Using PBEsol in VASP 6.6.1, I calculate the volume per atom of 14 crystals that contain lanthanum one at a time until one gives 15.825 Å³ within 0.500 Å³.

The mean atomic mass of each candidate is already known and is listed below.

```
candidate,mean atomic mass (u)
LaRu2BiO6 (P4/mmm),64.60
CaLa2NbO6 (P2_1/c),50.68
RbLaSi4 (Pmmm),56.12
LaMg2TaN4 (I-4m2),53.06
RbLaSi4 (C222_1),56.12
LaAl2FeO6 (P4/mmm),34.47
LaScTiBiO6 (Pm),53.67
La3Zn2Ag (P-3m1),109.23
Ba2LaAu3O7 (Pmmm),85.88
LaHfNO2 (Pmma),72.68
LaZnGa (P-6m2),91.34
La2MgTiO6 (P2_1/c),44.60
LaLuMgSe4 (I4mm),93.44
La4ZnAs4O (P-43m),93.67
```

My choice was guided by earlier results for crystals that contain lanthanum. In these, a higher mean atomic mass mostly comes with a larger volume per atom.

I start with LaRu2BiO6, whose volume per atom comes out at 12.127 Å³. Since the value is below the target, I choose LaHfNO2, whose mean atomic mass is higher at 72.68 u. Its result is 13.808 Å³. A straight line through the last two results puts the target at a mean atomic mass of about 82.38 u. Of the remaining candidates, Ba2LaAu3O7 comes nearest (85.88 u), and it gives 16.012 Å³. This crystal meets the target of 15.825 Å³, which ends the search.